Question: which biaxial strain in the (10-10) plane brings the density of Zr4C3N (R-3m) to 6.660 g/cm³, within 0.020 g/cm³? We use MACE-MPA-0 calculations in MACE to find out. You can run the calculation at -1.6, -0.8, 0, +0.8 and +1.6 %, but at no other setting.

The first run is at −0.8 %. It gives 6.731 g/cm³. The value so far is too high. Since stretching a crystal usually lowers its density, we move to +0.8 %. It gives 6.578 g/cm³. A straight line through the last two points crosses the target near −0.06 %. The closest setting we can run is 0 %. It gives 6.655 g/cm³. This is within the tolerance, so the search ends.